Determination of the biaxial strain in the (0001) plane at which MoTeSe (P-3m1) attains a specified volume per atom

For MoTeSe (P-3m1), runs with PBE+D3(BJ) in VASP were used to locate the biaxial strain in the (0001) plane that gives a volume per atom of 21.9 Å³ ± 0.1 Å³. Results exist for the settings 0, +1, +2 and +3 % only. Intermediate settings were not computed.

The search begins at +1 %, where the result is 22.2 Å³. As stretching a crystal usually gives it more volume, and the value obtained so far was too high, the search continued with 0 %. The result was 21.9 Å³. This value lies within the tolerance of the target, and the search stops after two runs.